Out of 11 crystals of two elements, which one comes to a mean nearest-neighbour distance of 2.5098 Å, within 0.0300 Å? We check the candidates one after another with PBE in Quantum ESPRESSO. Here is the known mean atomic mass for each candidate:

| candidate | structure | mean atomic mass (u) |
|---|---|---|
| AgW4 | Fmmm | 169 |
| InMo | CsCl type | 105 |
| SrH2 | Pnma | 30 |
| NbCo2 | P6_3/mmc | 70 |
| FeNi | R-3m | 57 |
| SiGe | P-6m2 | 50 |
| FeS2 | Pnnm | 40 |
| ZrTe | WC type | 109 |
| Sn3N4 | I-43d | 59 |
| SiSn | wurtzite | 73 |
| Cu3Se2 | P4mm | 70 |

Among crystals of two elements, a higher mean atomic mass has mostly gone together with a larger mean nearest-neighbour distance in earlier results. That helps decide which candidate to try.

The search begins with ZrTe, giving 2.9328 Å.

The value lies above the target. A crystal with a lower mean atomic mass should help, so FeS2 (40 u) is next, giving 2.2250 Å.

That is too low, so the next pick has a higher mean atomic mass: SiSn, at 73 u. It gives 2.6195 Å.

A linear estimate from the last two results points to a mean atomic mass near 64 u. Of those still untested, Sn3N4 is closest at 59 u, and it comes out at 2.0755 Å.

The result is below the target, so we turn to a crystal with a higher mean atomic mass, namely NbCo2 (70 u), which gives 2.5011 Å.

This crystal fits the target of 2.5098 Å, and the search ends here.